Search over 11 crystals that contain aluminium. Target formation energy: -1.0305 eV/atom within 0.1000 eV/atom. Each candidate is a separate PBE calculation in CP2K 2026.2.

Table of volumes per atom, one per candidate, from earlier calculations:

| candidate | structure | volume per atom (Å³) |
|---|---|---|
| TiTaAlRu | P4mm | 16.1 |
| Al3Cu3Ir2 | P-6m2 | 14.9 |
| Al2SbAs | P-4m2 | 26.9 |
| ScAl6InN8 | R-3m | 9.4 |
| AlPO4 | C222_1 | 15.5 |
| AlGaPN | Pc | 15.8 |
| ScAlInN3 | Imm2 | 11.1 |
| Al2GaN3 | P3m1 | 11.1 |
| LuAlO3 | R32 | 11.3 |
| Al4Te3 | R-3m | 24.9 |
| Lu2Zr3Al3 | Amm2 | 21.9 |

Guide for this search: among crystals that contain aluminium, those with a larger volume per atom mostly have a higher formation energy. This comes from earlier results. Al3Cu3Ir2 is calculated first. It gives -0.3122 eV/atom. That is too high. Next comes a crystal with a smaller volume per atom: Al2GaN3, at 11.1 Å³. It gives -1.1055 eV/atom. This crystal fits. The search is complete after two runs.